Finding the biaxial strain in the (001) plane that gives Hf2TiNiSi8 (Pm) a chosen mean nearest-neighbour distance

For Hf2TiNiSi8 (Pm), which biaxial strain in the (001) plane gives a mean nearest-neighbour distance of 2.480 Å, to within 0.001 Å? Calculations with PET-OMat-S, run in UPET 0.3.1, will tell us. The runs are restricted to 0, +1.5, +3 and +4.5 %, and no other settings can be used.

The first calculation is made at 0 % and gives 2.459 Å. Our value is too low. It is known that stretching a crystal usually moves its atoms apart, so the search continues with +1.5 %. This gives 2.463 Å. Not far enough yet, so the next run goes further, to +3 %. The result is 2.469 Å. A linear estimate from the last two runs puts the target at about +5.8 %. The nearest setting we can use is +4.5 %, giving 2.480 Å. That is within the tolerance, so the search finishes after four runs.